The task is to find which of 9 zirconium vacancies has a defect formation energy of 3.2 eV, within 0.5 eV. The defect formation energy is calculated for one candidate at a time with PBE in GPAW 26.7.0. Earlier calculations give the maximum shift of a host atom of each candidate, listed in the table below.

```
candidate,crystal structure,defect,max. shift of a host atom (Å)
ZrSiO4,I4_1/a,"Zr vacancy, cell of 23 atoms",0.257
Zr3CN2,I4/mmm,"Zr vacancy (next to 4 C and 2 N), cell of 29 atoms",0.119
BaZrO3,cubic perovskite,"Zr vacancy, cell of 39 atoms",0.131
ZrN,rock salt,"Zr vacancy, cell of 31 atoms",0.065
ZrHfGe2S2,P4mm,"Zr vacancy, cell of 23 atoms",0.108
ZrOs,CsCl type,"Zr vacancy, cell of 31 atoms",0.099
Zr2SiGeO8,Cmm2,"Zr vacancy (site 2 of 2), cell of 23 atoms",0.161
ZrC,rock salt,"Zr vacancy, cell of 31 atoms",0.105
Zr2Ag,I4/mmm,"Zr vacancy, cell of 26 atoms",0.149
```

For zirconium vacancies, earlier results suggest that the defect formation energy is mostly higher when the maximum shift of a host atom is larger. The choice of candidates follows this trend.

First up is the Zr vacancy in ZrOs, with a result of 4.5 eV.

The result is above the target. We move to a crystal with a smaller maximum shift of a host atom, the Zr vacancy in ZrN at 0.065 Å, and obtain 3.0 eV.

This is the crystal the search was looking for.